Aim: the pressure that brings the volume per atom of AlBN2 (Pmm2) to 10.130 Å³, within 0.060 Å³. Method: r2SCAN+rVV10 in the unnamed code. The protocol allows runs at 0, 1.5, 3, 4.5 and 6 GPa and at no other settings.

At 4.5 GPa, the first calculation yields 9.845 Å³. The result so far is too low. Since pressure lowers the volume per atom, I move to 1.5 GPa, which gives 10.389 Å³. A straight line through the last two runs reaches the target at about 2.9 GPa. The nearest available setting is 3 GPa, which gives 10.088 Å³. The result lies within the tolerance. I end the search after three runs.